My aim was a crystal with a Young's modulus of 123.04 GPa, within 20.00 GPa, chosen from 14 crystals with the hcp structure. I calculated each candidate's Young's modulus in turn with PBEsol in GPAW. Here is the mean nearest-neighbour distance of each candidate, as found in earlier calculations.

| candidate | mean nearest-neighbour distance (Å) |
|---|---|
| Cu | 2.53 |
| Sr | 4.17 |
| Pb | 3.44 |
| Au | 2.88 |
| Pd | 2.72 |
| Ru | 2.63 |
| Tl | 3.37 |
| Os | 2.67 |
| Ag | 2.87 |
| Na | 3.68 |
| Mg | 3.16 |
| Be | 2.21 |
| Ti | 2.84 |
| Ir | 2.70 |

Among crystals with the hcp structure, earlier results suggest that a larger mean nearest-neighbour distance mostly goes with a lower Young's modulus. That gave me a way to choose.

The first candidate is Ag, and its Young's modulus comes out as 96.44 GPa.

Falling short of the target, I turned to a crystal with a smaller mean nearest-neighbour distance, Ti at 2.84 Å. It gives 121.50 GPa.

With this, the search is over: this crystal is the one I was after.